**Which of the crystals of space group R3m that contain oxygen meets a set minimum direct gap**

Target: a minimum direct gap of 4.8 eV, within 0.1 eV, from a pool of 13 crystals of space group R3m that contain oxygen. Each run covers one candidate, using mBJ in VASP. Prior to these calculations, each structure was relaxed using PBEsol.

Known values of mean atomic mass for all candidates:

| candidate | mean atomic mass (u) |
|---|---|
| BaTiO3 | 46.6 |
| AlAgPt3O8 | 65.2 |
| ZnAlGaO4 | 32.3 |
| Zn3GaInO6 | 43.3 |
| MgTiO3 | 24.0 |
| SrTiO3 | 36.7 |
| Si3SnO8 | 27.6 |
| Ga2Cd3O6 | 52.1 |
| MgZn3O4 | 35.6 |
| ScAlMgO4 | 22.9 |
| ScGaO3 | 32.5 |
| ScInO3 | 41.6 |
| ScAgPt3O8 | 66.6 |

Among crystals of space group R3m that contain oxygen, a higher mean atomic mass has mostly gone with a smaller minimum direct gap in earlier results, and the search uses this as a guide.

1. A first run on ZnAlGaO4 yields 3.6 eV.
2. With the result too low, we turn to ScAlMgO4, which has a lower mean atomic mass (22.9 u). Result: 4.8 eV.

With this result, the crystal that was looked for is found after two runs.